# The Fermi velocity of crystals that contain gold and a search for a set value

Among 13 crystals that contain gold, we search for a Fermi velocity of 2.536 ×10⁵ m/s, with a tolerance of 0.400 ×10⁵ m/s. The Fermi velocity is calculated for one candidate after another, with r2SCAN+D3(BJ) in VASP 6.6.1. Below is the mean nearest-neighbour distance of each candidate. These numbers are from earlier calculations.

| candidate | structure | mean nearest-neighbour distance (Å) |
|---|---|---|
| In2Au | antifluorite | 2.8286 |
| ScAuO2 | P4/mmm | 2.1747 |
| Ga2Au | antifluorite | 2.6264 |
| AlAuO2 | P4/mmm | 2.0039 |
| AlAu | CsCl type | 2.7376 |
| GaAuO2 | P4/mmm | 2.0675 |
| GaAuIN | R3m | 2.4932 |
| InAuO2 | P4/mmm | 2.2178 |
| BaAu2 | P6/mmm | 3.0234 |
| AuCl | I4/mmm | 2.6374 |
| AuSn | NiAs type | 2.8152 |
| Al2Au | antifluorite | 2.5878 |
| AuF | I4/mmm | 2.4242 |

Among crystals that contain gold, a larger mean nearest-neighbour distance mostly goes with a higher Fermi velocity. This is known from earlier results. It guided my choice.

We start with GaAuIN. The result is 6.806 ×10⁵ m/s. This is too high. So we pick a crystal with a smaller mean nearest-neighbour distance: ScAuO2, with 2.1747 Å. It gives 2.592 ×10⁵ m/s. It meets the target within the tolerance. The search needed two runs to find this crystal.